ZrMnAu (C2/m): which biaxial strain in the (010) plane gives a density of states near the Fermi level of 0.93 states/eV per atom, to within 0.01 states/eV per atom? Calculations with PBEsol in GPAW 26.7.0 should answer this. Calculations are limited to the settings -3, -2, -1 and 0 %.

Starting at -1 % gives 0.83 states/eV per atom. Since the value is too low and one run cannot show the trend, a run at -2 % follows. It gives 0.87 states/eV per atom. From a linear estimate the target lies at about -3.5 %. The run at -3 %, as near as is available, gives 0.93 states/eV per atom. Inside the tolerance, so search finished. Total: three runs.